**Identifying, among crystals that contain nickel, a crystal of given longitudinal speed of sound**

The task is to find which of 9 crystals that contain nickel has a longitudinal speed of sound of 3.86 km/s, within 0.08 km/s. The longitudinal speed of sound is calculated for one candidate at a time with PET-OMat-S in UPET.

Values of volume per atom for the candidates, as obtained in earlier calculations, are collected below.

| candidate | volume per atom (Å³) |
|---|---|
| Fe2CoNi5 (Pmmm) | 11.00 |
| NiAg2Ru (P4/mmm) | 14.96 |
| CoNi2Sn6 (I4/mmm) | 20.33 |
| MnFe2Ni6Pd3 (Pmm2) | 12.39 |
| In2Ni (P4/mmm) | 20.20 |
| Fe6Co5Ni (Cmmm) | 11.48 |
| LiNiP (Pnma) | 12.43 |
| Ga2FeNi5N2 (I4/mmm) | 10.80 |
| Ni2Pd (P-3m1) | 12.49 |

Earlier results for crystals that contain nickel show that those with a larger volume per atom mostly have a lower longitudinal speed of sound. This guides the choice of candidates.

LiNiP is calculated first. Its longitudinal speed of sound is 6.41 km/s.

As the result lies above the target, CoNi2Sn6 is chosen next for its larger volume per atom of 20.33 Å³. It yields 3.82 km/s.

With this result the target of 3.86 km/s is met within the tolerance, and the search among the crystals ends here.